Finding a crystal with a chosen band gap among crystals that contain silicon

Using PBE in PySCF, we calculate the band gap of 9 crystals that contain silicon one after the other until one of them comes within 0.200 eV of 3.889 eV. For every candidate we already know the mean atomic mass, as listed below.

```json
[
  {"candidate": "SnGeSiC", "structure": "P3m1", "mean atomic mass (u)": 58},
  {"candidate": "Si3N4", "structure": "I-43d", "mean atomic mass (u)": 20},
  {"candidate": "CaSi2", "structure": "CdI2 type", "mean atomic mass (u)": 32},
  {"candidate": "SiO2", "structure": "rutile", "mean atomic mass (u)": 20},
  {"candidate": "LaAu2Si2", "structure": "I4/mmm", "mean atomic mass (u)": 118},
  {"candidate": "Si3Ge4Sn", "structure": "P3m1", "mean atomic mass (u)": 62},
  {"candidate": "Si2Ge", "structure": "P-3m1", "mean atomic mass (u)": 43},
  {"candidate": "YNbSi2O8", "structure": "I-4m2", "mean atomic mass (u)": 30},
  {"candidate": "Si2Sn", "structure": "C2/m", "mean atomic mass (u)": 58}
]
```

In crystals that contain silicon, as earlier results show, the band gap mostly decreases as the mean atomic mass becomes higher. This served as our guide in the search. The first candidate is Si2Sn, and its band gap comes out as 0.341 eV. The last result falls short, so we go to Si3N4, where the mean atomic mass is lower (20 u). The calculation gives 4.016 eV. Since this crystal meets the target, we stop here.